Our task is to find the biaxial strain in the (0001) plane at which Mg4TeSe3 (R3m) has a volume per atom of 28.324 Å³, within 0.050 Å³. We shall do this by running PBE calculations in the unnamed code. Runs are possible at -3, -2, -1 and 0 %, and at no other settings in between or beyond these.

A first run at -2 % returns 27.976 Å³. So far the value is too low. Since stretching a crystal usually gives it more volume, the next setting to try is 0 %, which gives 28.693 Å³. A straight line through the last two runs reaches the target at about -1.0 %. The nearest setting available is -1 %, which gives 28.336 Å³. This is within the tolerance, so the search ends here.